# Solving for biaxial strain in the (0001) plane: the mean nearest-neighbour distance of Al8AsP7 (R3m)

At which biaxial strain in the (0001) plane does the mean nearest-neighbour distance of Al8AsP7 (R3m) reach 2.3744 Å, within 0.0008 Å? PET-OMAD-S calculations in UPET answer this. The set of possible settings consists of -1.5, -0.75, 0, +0.75 and +1.5 % and nothing in between.

A first run at 0 % returns 2.3724 Å. We know that stretching a crystal usually moves its atoms apart. With the current value too low, this points to +1.5 %, which yields 2.3765 Å. The last two runs, joined by a straight line, reach the target near +0.73 %. The run at +0.75 %, the nearest setting, returns 2.3745 Å. With this run the target 2.3744 Å is met within the tolerance. The search is complete after three runs.